This entry determines the share of As replaced by Sb at which the lattice parameter a of Al6As5P (Pm) reaches 7.3052 Å, within 0.0300 Å, using r2SCAN calculations in VASP. Of all possible settings, only 0, 40, 60, 80 and 100 % are covered by calculations.

Starting at 0 % yields 6.9074 Å. Too low a value at the very first setting, which lies at one end of the range, leaves settings on one side only. Of these, 60 % is tried next and gives 7.2233 Å. On a straight line through the previous two results the target falls at about 76 %. Running at 80 %, the nearest setting, gives 7.3234 Å. That result meets the target of 7.3052 Å within the tolerance, so no further runs are needed.

For reference, the runs appear here in the order in which they were made.

| share replaced (%) | a (Å) |
|---|---|
| 0 | 6.9074 |
| 60 | 7.2233 |
| 80 | 7.3234 |